### Tuning the mean nearest-neighbour distance of Ca2ScNbO6 (P4/mmm) by pressure

I look for the pressure that gives Ca2ScNbO6 (P4/mmm) a mean nearest-neighbour distance of 2.092 Å, within 0.001 Å. Method: PBEsol, run in GPAW 26.7.0. Only 0, 1.5, 3 and 4.5 GPa can be computed, so I stay with those.

First run, at 0 GPa: 2.096 Å. Current result: too high. Because pressure usually brings the atoms closer together, the next setting is 3 GPa. It gives 2.086 Å. A straight line through the last two runs reaches the target at about 1.2 GPa. The nearest setting available is 1.5 GPa, which gives 2.091 Å. That meets the target of 2.092 Å, and I end the search.